The task is to find, among 8 single layers, one whose ionisation energy is 6.043 eV within 0.030 eV. The ionisation energy comes from rev-vdW-DF2 calculations in VASP 6.6.1, run for one candidate at a time. The crystal structures were relaxed with r2SCAN beforehand, and these calculations use those geometries.

The band gap of each candidate is already known from earlier calculations:

```
candidate   band gap (eV)
GeBiSbSe4            0.61
Hf4Te3SeS4           0.19
Mg2Br3Cl             3.47
GeBiSbS4             0.62
GeBiSbTe4            0.84
HfSeS                0.88
Hf2TeSeS2            0.48
Hf4TeSe3S4           0.58
```

Among single layers, a larger band gap has mostly gone with a higher ionisation energy in earlier results, so the next candidate is chosen accordingly. The first candidate is Hf4TeSe3S4, with an ionisation energy of 5.724 eV. Since the value falls short, a candidate with a larger band gap comes next. That is HfSeS (0.88 eV), which gives 6.046 eV. That matches the target within the tolerance, so the search stops with this crystal.